Identifying, among films that contain platinum, a crystal with a specified maximum atomic spin moment

The search covers 11 films that contain platinum, of which one with a maximum atomic spin moment of 2.59 μB, to within 0.09 μB, is required. Each candidate is calculated individually with PBE in FLEUR MaX-R8.1.

The candidates, together with their densities of states near the Fermi level from earlier calculations, are listed below.

```
candidate       crystal structure                     film  DOS within 0.2 eV of the Fermi level (states/eV per atom)
AlCo2Pt(110)                    –   8 Å, Pt at the surface                                                      1.219
FeCoPt(0001)                    –  12 Å, Pt at the surface                                                      0.789
AlCoNi3Pt(100)                  –  13 Å, Al at the surface                                                      1.139
NiCu3Pt(001)                    –  13 Å, Ni at the surface                                                      0.998
Ni2Cu3Pt(111)                   –  13 Å, Pt at the surface                                                      0.996
NiPdPt2(100)                    –   9 Å, Ni at the surface                                                      1.814
FeNi2Pt(101)                    –   8 Å, Pt at the surface                                                      0.936
Fe3CoPt(0001)                   –   8 Å, Pt at the surface                                                      0.851
Ga2Fe3Pt3(111)                  –   8 Å, Pt at the surface                                                      0.695
CoPdPt2(100)                    –   9 Å, Co at the surface                                                      1.496
CoPt(110)                  P4/mmm                    9.5 Å                                                      1.394
```

The choice is guided by a trend in earlier results for films that contain platinum: those with a higher density of states near the Fermi level mostly show a smaller maximum atomic spin moment.

The first candidate is Ni2Cu3Pt(111), for which the maximum atomic spin moment comes out as 0.71 μB.

This result is too low, so a crystal with a lower density of states near the Fermi level is taken next: Ga2Fe3Pt3(111), with a density of states near the Fermi level of 0.695 states/eV per atom. It gives 2.61 μB.

This identifies the crystal sought, and the search concludes after two runs.